The question here is at which biaxial strain in the (001) plane the volume per atom of LaB3O6 (C2/c) reaches 10.909 Å³, within 0.010 Å³. We answer it with PET-OMAD-S calculations in UPET. Runs can be done at -1.2, 0, +1.2 and +2.4 %, but not at any setting in between or beyond.

We start at +2.4 % and get 11.000 Å³. So far the value is too high. Since stretching a crystal usually gives it more volume, the next setting to try is +1.2 %, which gives 10.914 Å³. That meets the target of 10.909 Å³. The search is complete after two runs.